### Finding the strain along [0001] under uniaxial stress at which B2PN (R3m) reaches a wanted band gap

For B2PN (R3m), we ask which strain along [0001] under uniaxial stress gives a band gap of 0.611 eV, with a tolerance of 0.020 eV, and answer it with LAK runs in VASP 6.6.1. Before the calculations, the structures were relaxed using PBEsol. Runs can be performed at 0, +0.8, +1.6 and +2.4 %, but not at any intermediate setting.

We start at 0 %, which gives 0.740 eV. A value that is too high at an end setting leaves only one direction open. Moving that way, we try +0.8 % next and find 0.653 eV.

We moved in the right direction but fell short, and try +2.4 % next. It gives 0.482 eV. The results at +0.8 % and +2.4 % bracket the target. At +1.6 %, between the two, we obtain 0.568 eV. Between the neighbouring settings +0.8 % and +1.6 % the result passes through 0.611 eV, yet neither run falls within the tolerance. Of the two, +0.8 % is closer, giving 0.653 eV. Interpolating linearly, we expect the target at roughly +1.20 %.

For reference, all of these runs are collected below in the order they were carried out.

| strain (%) | band gap (eV) |
|---|---|
| 0 | 0.740 |
| 0.8 | 0.653 |
| 2.4 | 0.482 |
| 1.6 | 0.568 |